C (P6_3/mmc): finding the right biaxial strain in the (10-10) plane for a target density

This search looks for the biaxial strain in the (10-10) plane that brings the density of C (P6_3/mmc) to 3.695 g/cm³ (tolerance 0.020 g/cm³). Calculations use PBE in Quantum ESPRESSO 7.5. The available settings are limited to -4.5, -3, -1.5 and 0 %, and the answer must be sought among these.

At -1.5 % the first run comes out at 3.596 g/cm³. -3 % is the next setting to try, since the current value is too low and stretching a crystal usually lowers its density. It comes out at 3.702 g/cm³. Close enough to 3.695 g/cm³, so we're done.